How I found the strain along [1-100] under uniaxial stress for a chosen density in InAgO2 (R-3m)

I wanted to find the strain along [1-100] under uniaxial stress at which InAgO2 (R-3m) has a density of 7.178 g/cm³, give or take 0.008 g/cm³, and used PBEsol in the unnamed code to get there. My runs are limited to -2.4, -1.2, 0, +1.2 and +2.4 %, with nothing in between.

I started at 0 % and got 7.225 g/cm³. At this point the value is too high. Since stretching a crystal usually lowers its density, I moved to +1.2 %, which gave 7.183 g/cm³. Since this is within the tolerance, I ended the search here.